## Dependence of the entropy at 298 K of InP (zinc blende) on share of P replaced by Sb

The aim is to find the share of P replaced by Sb at which InP (zinc blende) has an entropy at 298 K of 35.3 J/(K·mol of atoms) within 0.6 J/(K·mol of atoms), using PBEsol calculations in VASP. Runs are available only at 0, 25, 50, 75 and 100 %.

We begin at 50 % and obtain 38.7 J/(K·mol of atoms). Too high, but one run gives no direction. A second run at 75 % yields 41.6 J/(K·mol of atoms).

A straight line through the last two runs reaches the target at about 21 %. The nearest available setting, 25 %, gives 35.6 J/(K·mol of atoms). The search ends at 25 %, where the value of 35.6 J/(K·mol of atoms) is within tolerance.